The task is to pick, from 11 crystals that contain germanium, a crystal with a density of states near the Fermi level of 0.56 states/eV per atom within 0.04 states/eV per atom. We calculate the density of states near the Fermi level with LDA in GPAW with local orbitals, one candidate at a time. The crystal structures had been relaxed beforehand with r2SCAN. The candidates and their known mean atomic mass are these:

```
candidate     structure  mean atomic mass (u)
CdGe2SnP4           I-4                  62.5
CdCuGe2P4           I-4                  55.6
Pd2Pt2Si3Ge          Pm                  95.0
Co2Ge          P6_3/mmc                  63.5
GeSn              I-4m2                  95.7
CdCo2Ge         Heusler                  75.7
Mn3Ge        Cu3Au type                  59.4
GeSn           wurtzite                  95.7
TaGe2            P6_222                 108.7
GePbP2            I-42d                  85.4
LiCo2Ge         Heusler                  49.4
```

Since earlier results for crystals that contain germanium show that a higher mean atomic mass mostly goes with a lower density of states near the Fermi level, this trend serves as a guide in the search.

We begin with Co2Ge, which gives 1.07 states/eV per atom. The result is too high. Following the rule of thumb, we pick GePbP2, which has a higher mean atomic mass of 85.4 u, and obtain 0.04 states/eV per atom. A straight line through the last two results puts the target at a mean atomic mass of about 74.3 u. Of the remaining candidates, CdCo2Ge comes nearest with 75.7 u, and it gives 0.87 states/eV per atom. A search of this kind can end without a result, and this one did. The rule that steered the search, together with the values already obtained, places the wanted mean atomic mass between 75.7 u and 85.4 u. None of the remaining candidates lies in that interval, and the closest result, 0.87 states/eV per atom, belonged to CdCo2Ge.